Among 10 crystals with the rutile structure, the aim was to find one with a bulk modulus of 309.9 GPa within 9.0 GPa. The bulk modulus was calculated for one candidate at a time with PBEsol in Quantum ESPRESSO. The formation energy of each candidate, known from earlier calculations, is listed below.

```
candidate	formation energy (eV/atom)
CaF2	-3.90
SiO2	-2.81
IrO2	-0.88
TiO2	-3.14
HfO2	-3.58
GeO2	-1.76
CdF2	-2.13
RuO2	-1.13
OsO2	-0.99
WO2	-1.95
```

Among crystals with the rutile structure, earlier results showed that the bulk modulus was mostly higher where the formation energy was higher, and candidates were chosen accordingly.

Starting with CaF2, we obtained 69.6 GPa. The next candidate, OsO2, was chosen for its higher formation energy of -0.99 eV/atom, because the previous value was too low. It gave 311.3 GPa. This crystal met the requirement, and the search ended after two runs.